# Finding the strain along [1-100] under uniaxial stress that sets the band gap of AlGaO3 (R3c)

At which strain along [1-100] under uniaxial stress does the band gap of AlGaO3 (R3c) reach 5.83 eV, within 0.01 eV? Calculations with HSE06 in the unnamed plane-wave code answer this. All structures come from an earlier relaxation with PBEsol. Only the values -1, -0.5, 0, +0.5 and +1 % can be sampled in the calculations.

The search begins at +1 %, which gives 5.72 eV.
Run one used the outermost setting, and the value came out too low. The remaining settings are all on one side. The search moved to 0 %. This run gave 5.79 eV.
A straight line through the last two runs reaches the target at about -0.57 %. The nearest available setting is -0.5 %, which gives 5.80 eV.
The direction was right, but the step was too small. A run further on, at -1 %, gives 5.82 eV.
The value is within the tolerance. No further runs are needed. The search took four runs.